Among 11 crystals of space group Cm, we look for one with an effective electron mass within 0.04 mₑ of 0.25 mₑ. Calculations with SCAN in VASP are run for one candidate at a time. The geometry of each crystal was taken from a previous relaxation with PBEsol. For each candidate the minimum direct gap is already known from earlier calculations:

```
candidate    minimum direct gap (eV)
Sn4Se3S5                       0.744
Al2BAsN4                       1.983
Al2GaIn2Sb5                    0.503
Ta2NbAsO10                     2.760
AlGa3In2N6                     1.262
Ta2NbPO10                      2.782
LuAlGa2O6                      3.770
AlGaS3                         1.740
ScAlO3                         4.861
ScIn3B2N6                      0.707
MgZnCdO3                       1.249
```

In crystals of space group Cm, as earlier results show, the effective electron mass is mostly larger where the minimum direct gap is larger. This points to which candidate to take.

We begin with Sn4Se3S5. Its effective electron mass comes out as 0.37 mₑ. The value exceeds the target, which points to a crystal with a smaller minimum direct gap. Al2GaIn2Sb5 has 0.503 eV, and its calculation gives 0.03 mₑ. The value falls short of the target, which points to a crystal with a larger minimum direct gap. ScIn3B2N6 has 0.707 eV, and its calculation gives 0.21 mₑ. This crystal meets the target of 0.25 mₑ within the tolerance, so it is the one we wanted.